We want to find the pressure at which K2SrH2Br2 (P4/mmm) has a lattice parameter a of 4.523 Å, within 0.020 Å. The runs are done with PET-OMat-S+D3(BJ), using UPET 0.3.1. It is worth stating the constraint explicitly: the only settings available for runs are 0, 2, 4 and 8 GPa.

Starting at 4 GPa, we find 4.436 Å. The value so far is too low. Since pressure usually shortens the lattice parameters, the next setting should lie on the side this indicates, and so we take 0 GPa, which gives 4.678 Å. A straight line through the last two runs reaches the target at about 2.6 GPa. The nearest available setting is 2 GPa, and it gives 4.536 Å. The result is close enough to the target of 4.523 Å, and no further runs are needed.